**Density of Ta3V8W (R3m) as a function of biaxial strain in the (0001) plane**

Target: a density of 10.614 g/cm³ (tolerance 0.020 g/cm³) for Ta3V8W (R3m), adjusted through the biaxial strain in the (0001) plane. Method: PET-OMat-S, UPET 0.3.1. Calculations are available only at -2.4, -1.2, 0, +1.2 and +2.4 %.

Starting at 0 %, the calculation gives 10.516 g/cm³.
It is known that stretching a crystal usually lowers its density. As the value so far is too low, the next run used -1.2 % and yielded 10.623 g/cm³.
This is within the tolerance, and the search ends after two runs.
The setting that would give exactly 10.614 g/cm³, interpolated between the runs, is about -1.10 %.